The target is a density of 3.862 g/cm³ for GaBP2 (P-4m2). A deviation of up to 0.007 g/cm³ is acceptable. We change the pressure and calculate with PET-OMat-S in UPET. Only the following settings can be chosen for a run: 0, 1.5, 3 and 4.5 GPa.

We begin at 0 GPa. The first run gives 3.715 g/cm³. The current value is too low. Here the physics helps, since pressure raises the density. The next setting is therefore 3 GPa. It gives 3.814 g/cm³. Let us use a straight line through the last two results. It suggests about 4.5 GPa. The closest setting we can run is 4.5 GPa. The result there is 3.861 g/cm³. The result is close enough to the target of 3.862 g/cm³. We can stop the search now.